There are 12 crystals of space group Cm that contain sulfur. We need one with a density of 7.8 g/cm³ within 0.2 g/cm³. Each candidate is run separately with PBEsol in the unnamed code. The search starts from the known mean atomic mass of each crystal, listed here.

```
candidate      mean atomic mass (u)
Mg2Zn4Te3S3                      66
TiNb2MoS8                        49
MgCd2Hg3S6                       87
Zn5Se2S3                         58
Cu2HgSiSe3S                      78
ZnCd2HgS4                        77
Mg2CdHg3S6                       80
Cd5Se2S3                         82
CuAg2C3S3N3                      38
Hg5Se2S3                        126
Cs4V2S5                          72
Co3Ni3Sn4TeS3                    75
```

Guide for the choice: among crystals of space group Cm that contain sulfur, a higher mean atomic mass has mostly come with a higher density in earlier results.

1. First candidate: TiNb2MoS8. Its density is 3.9 g/cm³.
2. Below target. Next candidate: MgCd2Hg3S6, whose mean atomic mass is higher at 87 u. Result: 5.9 g/cm³.
3. A linear estimate puts the target at about 123 u in mean atomic mass. The nearest candidate left is Hg5Se2S3, with 126 u. Result: 7.8 g/cm³.

This is the crystal in question, and the search is done.